Target maximum instantaneous d-shell moment in crystals of four elements

We look for a maximum instantaneous d-shell moment of 1.373 μB, within 0.100 μB, among 16 crystals of four elements. Each candidate gets its own PBEsol+DMFT calculation in w2dynamics. All structures come from an earlier relaxation with r2SCAN. The DMFT results are for the paramagnetic state at 600 K.

The maximum lasting d-shell moment of every candidate has been calculated before. These values appear in the table.

```
candidate             max. lasting moment of a d shell (μB)
TiTaVN3 (P-6)                                          0.16
Ba2HfNbO6 (Fm-3m)                                      0.39
In2Co6CN (Fm-3m)                                       0.50
SrLuFe2O5 (P4/mmm)                                     4.09
Sc2Ga4FeGe2 (I4/mmm)                                   0.24
SrLaTi2O6 (I-42m)                                      0.19
Sc2TaNbO8 (P2)                                         0.00
LiScRhSb (F-43m)                                       0.03
HfTiSi3Ge (C2)                                         0.04
GaInCuO4 (R3m)                                         0.91
VMnGaNi (F-43m)                                        0.52
NiCuAgSn (Pmmm)                                        0.06
TlFeAg2S4 (I-4)                                        3.27
TaNbGa2O8 (P2)                                         0.05
AlFe6SnC2 (Fm-3m)                                      0.87
NiPtSiGe (Pmn2_1)                                      0.04
```

Earlier work on crystals of four elements links maximum lasting d-shell moment to maximum instantaneous d-shell moment. A larger maximum lasting d-shell moment mostly comes with a larger maximum instantaneous d-shell moment. The choice of candidates follows this.

1. The first candidate is TiTaVN3. Its maximum instantaneous d-shell moment comes out at 1.724 μB.
2. Since the result is too high, the next choice is Sc2TaNbO8, with a smaller maximum lasting d-shell moment of 0.00 μB. The calculation gives 1.353 μB.

Sc2TaNbO8 meets the target with 1.353 μB. That took two runs.